The question addressed here is which strain along [111] under uniaxial stress gives CdS (zinc blende) a mean nearest-neighbour distance of 2.504 Å, to within 0.001 Å. Runs are carried out with Stillinger-Weber in LAMMPS 22 Jul 2025. Calculations can be run only at the following settings: -1.5, -0.75, 0, +0.75 and +1.5 %.

Starting at 0 % yields 2.527 Å.

The value so far is too high. Since stretching a crystal usually moves its atoms apart, the next setting lies on the side this indicates, and -1.5 % gives 2.504 Å. With this the target of 2.504 Å is met to within tolerance, and no further runs are needed.